The work function of GaSbSe3 (single layer) as a function of biaxial strain in its plane

My aim in this section is to find the biaxial strain in its plane at which GaSbSe3 (single layer) attains a work function of 4.32 eV, to within 0.01 eV. The calculations were done with LDA, using VASP 6.6.1. The atomic positions and cell shapes are those obtained by an earlier relaxation with PBE. Calculations are available only at the following settings: 0, +1, +2 and +3 %.

I started the search at +1 %, where the value comes out as 4.42 eV.

That is too high, but from one point alone I cannot tell which direction lowers it. I therefore tried +3 % and obtained 4.59 eV.

On a linear estimate from the last two runs, the target lies at about −0.2 %. The next run was therefore at 0 %, which is as close as the settings allow, and it gives 4.32 eV.

This meets the target of 4.32 eV within the tolerance, which concludes the search.